**Finding the share of Ag replaced by K that gives AgCl (rock salt) the Poisson's ratio we want**

For AgCl (rock salt), we look for the share of Ag replaced by K that brings the Poisson's ratio to 0.34, within 0.01. Each run uses PBEsol in VASP. The settings we can actually compute are 0, 25, 50, 75 and 100 %, and that is the full list.

At 0 %, our first calculation gives 0.43. Starting at an end of the range, we get a value that is too high. That leaves one direction to search in. 50 % comes next and gives 0.34. This one lands close enough to 0.34, inside the tolerance, and the search ends.